**Search among crystals that contain carbon for a target density**

Calculations with r2SCAN in VASP 6.6.1 are made for one candidate at a time, to find which of 8 crystals that contain carbon has a density of 4.372 g/cm³ within 0.100 g/cm³.

The mean atomic mass of each candidate is already known and is listed below.

| candidate | mean atomic mass (u) |
|---|---|
| MgSn3C4N8 (R-3m) | 34 |
| Si5C (I-4m2) | 25 |
| Si2C (C222_1) | 23 |
| ZrWC (P3m1) | 96 |
| AlGa7C6 (Pm) | 42 |
| CaC6 (Pm-3m) | 16 |
| KIn2PC (P4mm) | 62 |
| Sr3Zr3In2C2 (P-4m2) | 79 |

Earlier results for crystals that contain carbon indicate that a higher mean atomic mass mostly comes with a higher density, and the candidates are chosen with this in mind.

The search starts with Si5C, giving 2.563 g/cm³. Too low a value is obtained, so the search moves to a higher mean atomic mass. For AlGa7C6, with 42 u, the result is 5.700 g/cm³. A straight line through the last two results places the target at a mean atomic mass of about 35 u. Of the remaining candidates, MgSn3C4N8 comes nearest (34 u) and gives 3.822 g/cm³. The search ends without a match. The mean atomic mass of the wanted crystal is placed between 34 u and 42 u by the results so far and by the rule that guided the search. None of the candidates not yet tried lies in that range. Closest was MgSn3C4N8, at 3.822 g/cm³.